Target strain normal to the plane of Ga5InN6 (Cm): search over biaxial strain in the (001) plane

Sought: the biaxial strain in the (001) plane at which Ga5InN6 (Cm) has a strain normal to the plane of 1.45 %, within 0.10 %. Calculated with PET-OMat-S in UPET 0.3.1. Calculations can be run at -2, -1, +1 and +2 % only.

The search starts at +2 %, with a result of −1.36 %. The value so far is too low. Since a crystal that is stretched in a plane usually gets thinner across it, the next run uses +1 %, which gives −0.68 %. A linear estimate through the last two results gives about −2.1 %. Nearest available is −2 %: 1.40 %. That is close enough to the target, so the search stops here.